### Strain along [0001] under uniaxial stress and the volume per atom of MgZnGe2O6 (R3)

At which strain along [0001] under uniaxial stress does the volume per atom of MgZnGe2O6 (R3) reach 9.94 Å³, within 0.01 Å³? We answer this with rigid-ion Morse calculations in LAMMPS. Settings available for runs: -0.8, 0, +0.8 and +1.6 %. Intermediate values are not covered.

The search begins at +0.8 %, with a result of 9.88 Å³.

So far the result is too low. It is known that stretching a crystal usually gives it more volume, so +1.6 % is the next setting to try. It gives 9.94 Å³.

That is close enough to the target of 9.94 Å³, and no further runs are needed.